### Search over share of Cd replaced by Zn for a target Young's modulus in CdSe (wurtzite)

This search looks for the share of Cd replaced by Zn that brings the Young's modulus of CdSe (wurtzite) to 43 GPa within 1 GPa. All runs use PET-OMAD-S in UPET 0.3.1. Only the settings 0, 25, 50, 75 and 100 % were available for the runs.

The first run, at 0 %, gives 39 GPa. A value below the target came from the very first run, which used an extreme setting. Only the settings on the opposite side are left, and 50 % is tried next, giving 53 GPa.

The last two runs, joined by a straight line, point to about 14 %. The run is made at 25 %, the nearest available setting, with a result of 45 GPa. The search ends without a match. Settings 0 % and 25 % are neighbours and their results bracket 43 GPa, yet both fall outside the tolerance. Of the two, 25 % comes closest at 45 GPa. Linear interpolation puts the target at about 17 %.